The question here is which of 14 crystals that contain arsenic has a transverse speed of sound of 2.507 km/s, within 0.060 km/s. We calculate the transverse speed of sound one candidate at a time with PBEsol in VASP 6.6.1.

We don't have to calculate the mean atomic mass. It is already known for all candidates:

```
candidate             mean atomic mass (u)
CaBiAsO6 (P312)                       46.7
Al4As2PN (R3m)                        37.8
B6Sb5As (Cm)                          62.4
NiAs2 (Pa-3)                          69.5
Al3In2As3P2 (R3m)                     59.7
Al2Ga3AsP4 (Cm)                       46.2
AlGaIn3As5 (R3m)                      81.6
Al5As2P3 (R3m)                        37.8
AlGaIn2As3P (Pmm2)                    72.8
CuAsS (Pnma)                          56.8
Al6AsN5 (P31m)                        25.6
Li2Mg2BiAs (P-4m2)                    57.7
In2SbAs (P3m1)                       106.6
Al2GaInSb2As2 (Pmm2)                  79.0
```

We can use a trend from earlier results: among crystals that contain arsenic, when the mean atomic mass goes up, the transverse speed of sound mostly goes down. So when the transverse speed of sound should be lower, we pick a candidate whose mean atomic mass is higher. Our first choice is Al5As2P3, and we get 3.839 km/s. The result exceeds the target, so a higher mean atomic mass is needed. AlGaIn2As3P has 72.8 u and gives 2.648 km/s. If we draw a straight line through the last two points, the target sits near a mean atomic mass of 76.9 u. The nearest remaining candidate is Al2GaInSb2As2, at 79.0 u, which gives 2.513 km/s. That matches the target of 2.507 km/s, and we can stop after three runs.